Using the unnamed code with PBEsol, we go through 12 crystals of space group C2/m, one at a time, to find a mean nearest-neighbour distance of 1.9915 Å within 0.0300 Å.

Below, each candidate is listed with its mean atomic mass, which we already know.

```
candidate   mean atomic mass (u)
Ta2Br                     147.27
Hf2Cu                     140.18
Al5Cu3Ru2                  52.77
WMo2                      125.25
YSc2In2N5                  47.85
Hf4CoIr7                  176.54
W3Si4Ge2                   89.90
Co3Pt2Si10                 56.52
Cr2GaAuO4                  54.34
HfCu2Se3                   90.42
CdSbS2Br                   75.64
MgTa2O6                    53.58
```

For crystals of space group C2/m, earlier results suggest a simple guide: a higher mean atomic mass usually comes with a larger mean nearest-neighbour distance.

1. The search begins with MgTa2O6, which gives 1.8836 Å.
2. That is too low, so the next candidate should have a higher mean atomic mass: CdSbS2Br, with 75.64 u. It gives 2.5860 Å.
3. From a straight line through the last two points, the target should sit at a mean atomic mass of about 56.97 u. Co3Pt2Si10, at 56.52 u, is the closest one left and gives 2.3016 Å.
4. Since the result is above the target, we pick a crystal with a lower mean atomic mass, namely Cr2GaAuO4 (54.34 u). It gives 1.9965 Å.

With this result within the tolerance, we have found our crystal after four runs in total.